Which pressure brings the volume per atom of Ti8CN3 (C222) to 12.272 Å³ within 0.040 Å³? PBEsol runs in Quantum ESPRESSO 7.5 decide it. Settings other than 0, 4, 8 and 12 GPa cannot be run.

Start at 0 GPa, giving 12.504 Å³. The value is too high. Since pressure lowers the volume per atom, the next setting is 8 GPa, which gives 12.016 Å³.

By a linear estimate the target lies at about 3.8 GPa. Next run at 4 GPa, the nearest setting: 12.250 Å³. The target of 12.272 Å³ is met within tolerance, so the search stops here.